**Selecting one of the crystals of space group Amm2 by its density**

The aim is to find, among 11 crystals of space group Amm2, one with a density of 10.424 g/cm³ ± 0.200 g/cm³. Candidates are calculated one by one with r2SCAN in VASP. The mean atomic mass of each candidate is already known. It is listed below.

```
candidate	mean atomic mass (u)
TiNbMoN3	46
La3GaIn2Pt3	145
CoNi2Pd3	83
ZrSn2Pb3O9	73
Zn2Cu4GeSnSe8	76
Ba2TaBiO6	76
BaSrTi2O6	42
La2Cd3Pt3	150
Y3Mg3Ag2Au	84
TaNb5As6	91
TiW2CN2	76
```

Among crystals of space group Amm2, earlier results link a higher mean atomic mass to a higher density in most cases. We use this to choose.

1. First candidate: La2Cd3Pt3. Result: 10.861 g/cm³.
2. This is too high. A crystal with a lower mean atomic mass is next: La3GaIn2Pt3, with 145 u. It gives 10.313 g/cm³.

This is the crystal sought. The search ends after two runs.